## The minimum direct gap of crystals that contain germanium and the search for a specified value

Calculations with HSE06, performed in VASP for one candidate at a time, are used to find which of 12 crystals that contain germanium has a minimum direct gap of 3.2 eV to within 0.2 eV. The crystal structures used in these calculations had previously been relaxed with r2SCAN.

Known values of the mean atomic mass are listed for each candidate in the table below.

| candidate | structure | mean atomic mass (u) |
|---|---|---|
| Cu2HgGeTe4 | I-42m | 113.8 |
| HfGeO4 | I4_1/a | 52.5 |
| Cu2GeSe3 | Cc | 72.8 |
| ZnGeN2 | Pna2_1 | 41.5 |
| CdCu2GeTe4 | I-42m | 102.8 |
| Si3Ge | Fmm2 | 39.2 |
| Si2Ge | P-3m1 | 42.9 |
| ZrTiGe2O6 | Pmm2 | 38.0 |
| Li2GeTe3 | Imm2 | 78.2 |
| GeF3 | Fm-3m | 32.4 |
| ZrGeO4 | I4_1/a | 38.0 |
| Sc3Ge2BiTe8 | Pm | 107.9 |

In earlier results for crystals that contain germanium, the crystals with a higher mean atomic mass mostly have a smaller minimum direct gap. The search makes use of this.

For Cu2GeSe3, the first candidate, the minimum direct gap comes out as 0.5 eV. The value is below the target. A lower mean atomic mass is therefore sought, and ZrTiGe2O6 (38.0 u) is calculated next, giving 3.2 eV. It is thus the crystal that was sought, and the search ends here.